The task is to pick, from 14 crystals that contain zinc, a crystal whose minimum direct gap is 1.267 eV, within 0.060 eV. The minimum direct gap is computed with LDA in GPAW, one candidate after another. All structures used here come from an earlier relaxation with PBEsol. Each candidate's mean atomic mass is known beforehand and shown below.

\begin{tabular}{lr}
\hline
candidate & mean atomic mass (u) \\
\hline
Zn4Te3Se (P-4m2) & 90.4 \\
Na2ZnSe2 (Ibam) & 53.9 \\
MgZnTe2 (Pmn2\_1) & 86.2 \\
Zn6TeSe3S2 (Cm) & 68.4 \\
MgZnO2 (Cm) & 30.4 \\
MgZn3O4 (Pm) & 35.6 \\
Zn3BeS4 (P3m1) & 41.7 \\
ZnCdSn2O6 (R3) & 51.1 \\
Mg3ZnO4 (Cmmm) & 25.3 \\
ZnS (wurtzite) & 48.7 \\
Zn2CdSeS2 (Imm2) & 64.4 \\
ZnCdSeS (R3m) & 72.2 \\
ZnS (P6\_3mc) & 48.7 \\
Zn3HgSe4 (Pm) & 89.1 \\
\hline
\end{tabular}

To choose the next candidate, it helps that for crystals that contain zinc a higher mean atomic mass has mostly gone with a smaller minimum direct gap in earlier results.

The first candidate is MgZnO2, with a minimum direct gap of 1.737 eV.

The value is above the target. A crystal with a higher mean atomic mass is needed, so I took Zn3BeS4 (mean atomic mass of 41.7 u), and it gives 2.474 eV.

With Zn3BeS4 the value went the wrong way, contrary to the expected trend. The mean atomic mass clearly does not determine everything. Since the result is too high, I moved to a crystal with a higher mean atomic mass, namely ZnCdSeS (72.2 u), which gives 0.924 eV.

A straight line through the last two results puts the target at a mean atomic mass of about 65.5 u. Of the remaining candidates, Zn2CdSeS2 is closest, at 64.4 u, and it gives 1.045 eV.

The linear estimate from the last two results is a mean atomic mass of roughly 50.1 u. ZnCdSn2O6, with 51.1 u, is the closest of those left, and its result is 1.268 eV.

With this result the crystal counts as a match for 1.267 eV, and no further candidates need to be checked.